Which of 9 crystals of space group P4/mmm has a c-axis Drude plasma energy of 8.9 eV within 0.1 eV? To answer this, candidates were calculated one after another using LDA as implemented in VASP 6.6.1.

The table below gives the Fermi velocity of each candidate, taken from earlier calculations.

```
candidate	mean Fermi velocity (×10⁵ m/s)
TiAl2Ni	3.828
TiAl2Pt	3.651
AuPt	5.186
TiGa	4.249
CoW	5.172
AgPt	5.510
RhW	7.823
NiMo	3.928
ZnPt	11.789
```

For crystals of space group P4/mmm, earlier calculations indicate that the c-axis Drude plasma energy is mostly higher where the Fermi velocity is higher. This relation informed the order in which candidates were examined.

The calculation for NiMo, the first candidate, gives 6.0 eV. The result is under the target, so we moved to RhW, a crystal with a higher Fermi velocity (7.823 ×10⁵ m/s). Its value is 7.0 eV. Being below the target, this result points to a higher Fermi velocity. ZnPt, with 11.789 ×10⁵ m/s, was therefore calculated next and gives 9.0 eV. Its value matches the target of 8.9 eV within the tolerance, so this is the crystal being looked for.